Worked example: a target density of states near the Fermi level among crystals of space group P4/m

Among 12 crystals of space group P4/m, we seek a density of states near the Fermi level of 0.343 states/eV per atom, within 0.030 states/eV per atom. Each trial is one PBEsol calculation in VASP 6.6.1. From earlier calculations, the candidates have the following values of mean nearest-neighbour distance.

```
candidate	mean nearest-neighbour distance (Å)
Li2TaNbS6	2.4661
CrReS6	2.1606
ReWS6	2.2142
HfTi5Ge4	2.5887
SrZrB4C4	1.7509
Al5NiRh4	2.5372
LaYB4C4	1.7690
LaScB4C4	1.7540
Sr2NbSnO6	2.1319
Co4PdPt5	2.5499
SrTiB4C4	1.7384
SrHfB4C4	1.7451
```

Use the trend found earlier for crystals of space group P4/m: a larger mean nearest-neighbour distance mostly means a higher density of states near the Fermi level.

Calculating Al5NiRh4 first yields a density of states near the Fermi level of 0.405 states/eV per atom. This is too high, so a crystal with a smaller mean nearest-neighbour distance comes next: ReWS6, with a mean nearest-neighbour distance of 2.2142 Å. It gives 0.360 states/eV per atom. So ReWS6 is the crystal sought: 0.360 states/eV per atom, found after two runs.